The band gap of AlGaIn2O6 (R3) depends on the biaxial strain in the (0001) plane. Target: 3.871 eV, tolerance 0.020 eV. Each run is an HSE06@PBE calculation in GPAW 26.7.0. Structures were not relaxed in these runs. They had been relaxed earlier with PBEsol. The calculations cover -2, -1, 0, +1 and +2 %. No other settings are available.

We begin at +2 % and get 3.489 eV. Too low on the first run, which used an end setting. The remaining settings all lie on one side. Next: +1 %. Result: 3.643 eV. The last step went the right way but not far enough. Next is 0 %, further on. It gives 3.756 eV. A linear estimate puts the target near -1.0 %. The run at -1 %, the nearest available, gives 3.880 eV. This falls within the tolerance, and the search is done.